The aim is to find, among 9 crystals that contain tin, a crystal whose mean nearest-neighbour distance is 2.472 Å to within 0.020 Å. The mean nearest-neighbour distance was computed with RPBE in Quantum ESPRESSO, one candidate at a time. The mean atomic mass of every candidate is known in advance and is listed below.

| candidate | structure | mean atomic mass (u) |
|---|---|---|
| SrSnO3 | cubic perovskite | 51 |
| Si2Sn | Imma | 58 |
| Ni2AgSn | Heusler | 86 |
| SnPbTeSe | P4/mmm | 133 |
| Co2AgSn | Heusler | 86 |
| GeSnO4 | I-4m2 | 43 |
| SiSn | zinc blende | 73 |
| InPtSn | half-Heusler | 143 |
| Sn3C | P3m1 | 92 |

In earlier results for crystals that contain tin, the mean atomic mass and the mean nearest-neighbour distance mostly rise together, so that a higher mean atomic mass goes with a larger mean nearest-neighbour distance. We use this to pick candidates.

Starting with SrSnO3, we obtain a mean nearest-neighbour distance of 2.244 Å.

Too low a value calls for a higher mean atomic mass. The next candidate is SiSn, at 73 u, and it gives 2.647 Å.

Fitting a straight line to the last two results gives a mean atomic mass of about 63 u for the target. The next candidate is Si2Sn (58 u), the nearest one remaining, which gives 2.467 Å.

With this result, the crystal is identified after three runs.